The aim is to find the biaxial strain in the (001) plane at which BiSbTe2Se (Cm) has a strain normal to the plane of 0.9 %, to within 0.2 %. Each run uses PET-MAD-S 1.6+D3(BJ) in UPET 0.3.1. Runs can be performed at -2, -1, +1 and +2 % and at no other settings.

The search begins at +2 %, which gives -1.7 %. The current result is too low, and a crystal that is stretched in a plane usually gets thinner across it. This points to -1 % as the next setting. The run there gives 1.0 %. With the target at 0.9 %, the result falls within the tolerance. The search therefore stops. For exactly 0.9 %, interpolation between the runs suggests a setting of about -0.89 %.